## Locating a chosen effective electron mass among crystals of two elements

Which of 14 crystals of two elements has an effective electron mass of 0.232 mₑ, within 0.020 mₑ? To find out, the effective electron mass is calculated with PBE in VASP 6.6.1 for one candidate at a time. The table that follows lists the band gap of each candidate, taken from earlier calculations.

```
candidate    structure  band gap (eV)
TeO2          P4_32_12          2.798
TiO2            P6_222          3.327
LuF3             P-3m1          7.451
MnF2          P4_2/mnm          2.262
SnO2            P6_322          1.913
Na2O              Pnma          1.769
TiO2          P4_2/nmc          2.504
SiC7             P-43m          2.664
CuI        zinc blende          1.122
TiC        zinc blende          0.450
CdP2            Pna2_1          1.421
NaSb            P2_1/c          0.360
Si7Sn            I-42m          0.469
GeO2                Cc          3.334
```

For crystals of two elements, earlier results link a larger band gap to a larger effective electron mass in most cases. The choice of the next candidate follows this rule.

For MnF2, the first candidate, the calculation gives 0.534 mₑ.

Since the value exceeds the target, the search moves to NaSb, whose band gap of 0.360 eV is smaller. Its result is 0.240 mₑ.

Here the target of 0.232 mₑ is met, and the crystal in question has been found after two runs.